Which of 11 crystals that contain lanthanum has a maximum zone-centre phonon frequency without LO shift of 206.3 cm⁻¹, within 20.0 cm⁻¹? The maximum zone-centre phonon frequency without LO shift is calculated for one candidate at a time, with PBE in VASP. The table below gives the known mean atomic mass of every candidate.

| candidate | mean atomic mass (u) |
|---|---|
| KLaSn2O6 (P4/mmm) | 51.1 |
| LaTiAlGeO6 (F-43m) | 38.2 |
| Li3La (Cu3Au type) | 39.9 |
| LaTiPt2 (Heusler) | 144.2 |
| La3In (Cu3Au type) | 132.9 |
| LaMg (CsCl type) | 81.6 |
| LaTaO4 (P-4m2) | 64.0 |
| RbLaZr2O6 (P4/mmm) | 50.3 |
| La2PN (P4/mmm) | 80.7 |
| LaAlO3 (I4/mcm) | 42.8 |
| LaAl3Pd (I4mm) | 65.3 |

Earlier results for crystals that contain lanthanum suggest a rule. A higher mean atomic mass mostly comes with a lower maximum zone-centre phonon frequency without LO shift. Candidates were chosen with this in mind. The search starts with LaTiAlGeO6. The result is 809.4 cm⁻¹. This lies above the target. A higher mean atomic mass is needed. LaTiPt2 has 144.2 u and gives 150.9 cm⁻¹. From the last two results, a linear estimate gives a mean atomic mass of about 135.3 u. The next candidate is La3In, with 132.9 u. It gives 99.8 cm⁻¹. La3In does not follow the rule of thumb. Its result lies further from the target. Other factors besides the mean atomic mass play a part. The search continues. Since the result is too low, La2PN is chosen next for its lower mean atomic mass of 80.7 u, and it gives 258.3 cm⁻¹. The result is above the target. So the next candidate has a higher mean atomic mass: LaMg, at 81.6 u. It gives 193.9 cm⁻¹. This crystal is therefore the one sought.